**Finding the biaxial strain in the (001) plane for a target band gap in Sr2CuTeO6 (I4/m)**

For Sr2CuTeO6 (I4/m), the biaxial strain in the (001) plane is varied until the band gap reaches 0.41 eV, within 0.03 eV. Each value comes from r2SCAN in VASP. Runs are only possible at the settings 0, +0.8, +1.6 and +2.4 %.

We start at 0 % and obtain 0.80 eV. +0.8 % is tried next and gives 0.60 eV. It was the only direction left, because the first run used an extreme setting and its value was too high. A straight line through the two latest runs hits the target near +1.56 %, so the next run is at +1.6 %. It gives 0.39 eV. This is within the tolerance, so the search ends.

The table below lists all runs described above, in the order in which they were made.

| strain (%) | band gap (eV) |
|---|---|
| 0 | 0.80 |
| 0.8 | 0.60 |
| 1.6 | 0.39 |